Selecting from crystals of space group R-3m by volume per atom

Among 9 crystals of space group R-3m, we look for one with a volume per atom of 29.50 Å³, within 0.80 Å³. The volume per atom is calculated with LDA in the unnamed code for one candidate after another.

The table below lists the mean atomic mass of each candidate, which is already known.

| candidate | mean atomic mass (u) |
|---|---|
| InP3 | 52 |
| Cd | 112 |
| NaHF2 | 15 |
| Bi2Te3 | 160 |
| GaGeTe | 90 |
| B6As | 20 |
| Ge | 73 |
| O | 16 |
| Si | 28 |

A useful guide comes from earlier results for crystals of space group R-3m. Those with a higher mean atomic mass mostly have a larger volume per atom, so we pick candidates with this in mind.

First we calculate InP3 and find 19.13 Å³. The value lies below the target. Moving to a higher mean atomic mass, we calculate Cd, whose mean atomic mass is 112 u, and get 20.16 Å³. Too low, then, and so the next candidate should have a higher mean atomic mass. We take Bi2Te3 (160 u) and find 32.69 Å³. After three runs, the search ends without a match. Taken together, the results so far and the rule that guided the search place the wanted crystal at a mean atomic mass between 112 u and 160 u, yet none of the untried candidates falls in that range. The closest result was that of Bi2Te3, at 32.69 Å³.